Among 11 crystals of three elements, we look for one with a shear modulus of 80 GPa, within 3 GPa. The shear modulus is calculated with MACE-MPA-0 using MACE, for one candidate after another. The following table shows the mean nearest-neighbour distance of the candidates, as found in earlier calculations.

| candidate | structure | mean nearest-neighbour distance (Å) |
|---|---|---|
| HfV2O6 | P-3m1 | 2.038 |
| TiVN | P4/nmm | 2.002 |
| NiPtRh6 | P-6m2 | 2.684 |
| CsPt2S3 | R-3m | 2.553 |
| GaAlSb2 | F-43m | 2.686 |
| NiAuSn8 | C222 | 2.752 |
| Ta4Si3C | Pm-3m | 2.457 |
| Ni2Cu3Ag | Amm2 | 2.538 |
| CaMg5Se6 | Cm | 2.611 |
| Co2NiPd | P2_1/m | 2.501 |
| Al4SbP3 | Amm2 | 2.411 |

Among crystals of three elements, earlier results show a general pattern: where the mean nearest-neighbour distance is larger, the shear modulus is mostly lower. This helps guide the search.

1. First we calculate Ni2Cu3Ag and obtain 55 GPa.
2. That is too low, so the next candidate should have a smaller mean nearest-neighbour distance: Al4SbP3, at 2.411 Å. It gives 38 GPa.
3. The rule of thumb does not hold for Al4SbP3, whose result lies further from the target. Clearly more than the mean nearest-neighbour distance counts here, and we continue. As the value falls short of the target, a crystal with a smaller mean nearest-neighbour distance is chosen next. This is HfV2O6, at 2.038 Å, and the result is 78 GPa.

With 78 GPa, HfV2O6 reaches the target of 80 GPa, after three runs in all.